BaTe (rock salt): matching a target density by adjusting the pressure

Our aim is a density of 5.444 g/cm³ for BaTe (rock salt), within 0.030 g/cm³. The setting to vary is the pressure, and each run is a PBE+D3(BJ) calculation in ABINIT 10.8.3. Runs can be done at 0, 1, 2 and 3 GPa, but not at any setting in between or beyond.

Our starting point is 0 GPa, which gives 5.208 g/cm³. So far the value is too low. Since pressure raises the density, the next setting to try is 1 GPa, which gives 5.366 g/cm³. The direction was right, but the step fell short. Continuing to 2 GPa gives 5.510 g/cm³. We stop here without a hit. The results for 1 GPa and 2 GPa bracket 5.444 g/cm³, and no setting lies between these two. Neither is within the tolerance. The closer one is 2 GPa, giving 5.510 g/cm³, and a straight-line estimate puts the target at about 1.5 GPa.